We determine the pressure for which the lattice parameter b of YOs2ReSi2 (Cmmm) comes to 9.244 Å, within 0.004 Å, by a sequence of calculations with PBE in VASP 6.6.1. At settings other than 0, 1.5, 3, 4.5 and 6 GPa, no runs could be done.

A first run is made at 0 GPa. It gives 9.269 Å. It is known that pressure usually shortens the lattice parameters. With the current value too high, the search therefore moves to 3 GPa, where the result is 9.224 Å. A straight line through the last two runs reaches the target at about 1.7 GPa. The nearest available setting is 1.5 GPa, which gives 9.246 Å. This result is close enough to the target of 9.244 Å, so the search stops here, after three runs in total.